**Finding the right strain along [111] under uniaxial stress for the uniaxial stress of SrSnO3 (cubic perovskite)**

The aim was a uniaxial stress of −3.13 GPa for SrSnO3 (cubic perovskite), within 0.40 GPa, by adjusting the strain along [111] under uniaxial stress. All runs were PBEsol calculations in Quantum ESPRESSO 7.5. We can run at -2, -1, +1 and +2 %, but not at anything in between or beyond those.

I started at +2 %, which gave 4.09 GPa. Because more stretching needs more tensile stress, a value that is too high tells you which side of the range to search. I therefore went to −1 % and got −2.16 GPa.

That step went the right way but not far enough, so I went further, to −2 %, which gave −4.39 GPa. None of the available settings gets within the tolerance. The target of −3.13 GPa sits between the results for −2 % and −1 %, adjacent settings, and the better of them is −1 % with −2.16 GPa. A linear interpolation suggests the target would be reached at about −1.4 %.